Crystals of space group Fm-3m: selection by net spin moment per atom

Among 10 crystals of space group Fm-3m, a crystal with a net spin moment per atom of 0.437 μB, to within 0.050 μB, was sought. Candidates were calculated one after another with r2SCAN, using VASP. The crystal structures had been relaxed beforehand with PBEsol.

Earlier calculations had already provided the density of states near the Fermi level for each candidate, as shown below.

| candidate | DOS within 0.2 eV of the Fermi level (states/eV per atom) |
|---|---|
| Cs2NaMnF6 | 0.503 |
| MnFePd6 | 0.622 |
| MnFeNi6 | 0.470 |
| Ca2MgOsO6 | 0.263 |
| MnFePt6 | 0.682 |
| CoNi6Pt | 0.802 |
| Fe3Ni | 0.687 |
| Sr2VReO6 | 0.410 |
| Sr2CuWO6 | 0.192 |
| BaSrRu2O6 | 0.266 |

The choice of candidates was guided by earlier results for crystals of space group Fm-3m, in which the net spin moment per atom was mostly larger where the density of states near the Fermi level was higher.

Sr2CuWO6 was calculated first, and its net spin moment per atom was found to be 0.100 μB. As the value fell short of the target, the next candidate was BaSrRu2O6, whose density of states near the Fermi level was higher at 0.266 states/eV per atom. The result was 0.413 μB. With this result the search was complete, as the crystal met the target.